Using PBE in Quantum ESPRESSO, the minimum direct gap is calculated for candidates from 10 crystals of space group R3 in turn until one lies within 0.050 eV of 0.821 eV. Geometries come from a prior relaxation with PBEsol. Known values of mean atomic mass for all candidates are listed here.

| candidate | mean atomic mass (u) |
|---|---|
| Li2NbBiO6 | 41 |
| KLiNb2O6 | 33 |
| LuGa2InO6 | 53 |
| K2NbBiO6 | 48 |
| ZnCd5Te6 | 116 |
| LaAl2Ga5O12 | 37 |
| YScBi2O6 | 65 |
| Na2NbBiO6 | 44 |
| Sc2GaInO6 | 37 |
| TaNbAg2O6 | 59 |

The candidates are crystals of space group R3. For such crystals of space group R3, earlier results link a higher mean atomic mass with a smaller minimum direct gap in most cases. The choice relies on this link.

YScBi2O6 is calculated first and gives 2.708 eV.

The value exceeds the target, so the search moves to a higher mean atomic mass. ZnCd5Te6, at 116 u, gives 0.828 eV.

The result matches the target of 0.821 eV within the tolerance, so this crystal is the one sought.